Here we look for a crystal among 11 crystals that contain iodine with an elastic constant C12 of 20.99 GPa, within 1.00 GPa, calculating the elastic constant C12 with MACE-MPA-0 in MACE 0.3.16 candidate by candidate.

For each candidate, the formation energy is known from earlier calculations:

<table>
<tr><th>candidate</th><th>structure</th><th>formation energy (eV/atom)</th></tr>
<tr><td>K3I2Cl</td><td>P-3m1</td><td>-1.755</td></tr>
<tr><td>Ag6IClO2</td><td>P4/mmm</td><td>-0.210</td></tr>
<tr><td>Rb2AgI3</td><td>P-3m1</td><td>-1.152</td></tr>
<tr><td>NaYBiI</td><td>P4/mmm</td><td>-0.957</td></tr>
<tr><td>BaICl</td><td>half-Heusler</td><td>-2.248</td></tr>
<tr><td>Ag3I2Br</td><td>P-3m1</td><td>-0.357</td></tr>
<tr><td>LiCrAsI</td><td>P3m1</td><td>-0.384</td></tr>
<tr><td>CaLi4Se2I2</td><td>P4/mmm</td><td>-1.345</td></tr>
<tr><td>MnCdAsI</td><td>P3m1</td><td>-0.122</td></tr>
<tr><td>Li6I3N</td><td>P-3m1</td><td>-0.916</td></tr>
<tr><td>CuRh2P2I2</td><td>F-43m</td><td>-0.259</td></tr>
</table>

The choice here is guided by earlier results for crystals that contain iodine, where a higher formation energy has mostly come with a higher elastic constant C12. First up is MnCdAsI, with a result of 47.62 GPa. Too high. Moving to a lower formation energy, the next choice is CaLi4Se2I2 (-1.345 eV/atom), which yields 14.42 GPa. A linear estimate based on the last two results gives a formation energy of about -1.103 eV/atom. Since Rb2AgI3 is nearest among those left, at -1.152 eV/atom, it is calculated next and gives 21.18 GPa. So this is the crystal in question, and the search stops after three runs.